# HgBiO2 (P4mm): the pressure required for a given density of states near the Fermi level

For HgBiO2 (P4mm), the pressure was sought at which the density of states near the Fermi level equals 1.030 states/eV per atom, within 0.002 states/eV per atom. The answer was obtained from PBE calculations in VASP. The settings at which runs are possible are limited to 0, 2, 4 and 8 GPa.

A first run was made at 0 GPa and gave 1.036 states/eV per atom.

Since the first run already used an extreme setting and its value came out too high, the search could only continue in one direction. The next run was made at 4 GPa, which gave 0.982 states/eV per atom.

With the target between the results at 0 GPa and 4 GPa, the run at 2 GPa, lying between these, was made next and gave 1.030 states/eV per atom.

This lies within the tolerance, and the search was stopped after three runs.